The search covers 11 crystals of four elements for a mean nearest-neighbour distance of 1.87 Å, within 0.03 Å. Each candidate is run separately with PBEsol in VASP.

Each candidate's mean atomic mass is known beforehand and listed below.

```
candidate    structure  mean atomic mass (u)
Mg2Be4PN3           Cm                 15.77
BaSrNi2O4         Amm2                 50.79
Zn2Cd2TeS3        Pmmm                 72.42
ZrTiWC2            R3m                 69.39
NbCrSiC           Pmm2                 46.25
AlGa2InSb4          Pm                 96.04
MgTi4NiO8        F-43m                 28.75
Mg3Zn3Cd2S8       Cmm2                 46.90
Sc3Ge2N3O4       I-4m2                 32.18
TiTaSiGe            Pm                 82.38
InB2SbP2          P3m1                 53.36
```

The choice is guided by earlier results for crystals of four elements: a higher mean atomic mass has mostly come with a larger mean nearest-neighbour distance.

First up is MgTi4NiO8, at 1.97 Å.

This is too high. The next candidate should have a lower mean atomic mass. Mg2Be4PN3, at 15.77 u, gives 1.86 Å.

Mg2Be4PN3 meets the target with 1.86 Å, after two runs.